Which of these 16 crystals that contain nitrogen reaches a density of 10.0 g/cm³, to within 0.2 g/cm³? To find out, we run PET-OMat-S calculations in UPET, one crystal after another.

For every candidate the mean atomic mass is known in advance, as shown here.

| candidate | structure | mean atomic mass (u) |
|---|---|---|
| Sc2GaInN4 | Pmm2 | 41 |
| NbCrN2 | R-3m | 43 |
| ZrHfCN | Pm | 74 |
| AlIn2Sb2N | P3m1 | 86 |
| ZrRuN2 | P-3m1 | 55 |
| Y2Sc3Al3N8 | Pmm2 | 32 |
| Sc2CN | R-3m | 29 |
| Ga2AsN | Pmn2_1 | 57 |
| Ca2BeN2 | I4/mmm | 23 |
| In4SbN3 | P3m1 | 78 |
| TiRu2CN2 | I4/mmm | 48 |
| Mn2GaCoN | P4/mmm | 51 |
| Na3BN2 | P2_1/c | 18 |
| Sc2InN3 | I4/mmm | 41 |
| Zr2TiNbN2 | Amm2 | 59 |
| La2Sc2InN5 | C2/m | 55 |

The search draws on a trend seen in earlier results for crystals that contain nitrogen: a higher mean atomic mass mostly comes with a higher density. First up is TiRu2CN2. The calculation gives a density of 8.1 g/cm³. That is too low, so we move to a crystal with a higher mean atomic mass: ZrHfCN, at 74 u. It gives 9.9 g/cm³. This crystal meets the target within the tolerance. The search took two runs in total.